Choosing the pressure for a wanted volume per atom of CuSn (NiAs type)

Aim: find the pressure at which CuSn (NiAs type) has a volume per atom of 17.25 Å³, within 0.07 Å³, using PBEsol in GPAW 26.7.0. Settings are limited to 0, 3, 6 and 9 GPa.

The first run, at 0 GPa, gives 18.30 Å³. Because pressure lowers the volume per atom, a value that is too high points to 6 GPa as the next setting. It gives 17.29 Å³. That is close enough to the target of 17.25 Å³, and the search stops after two runs.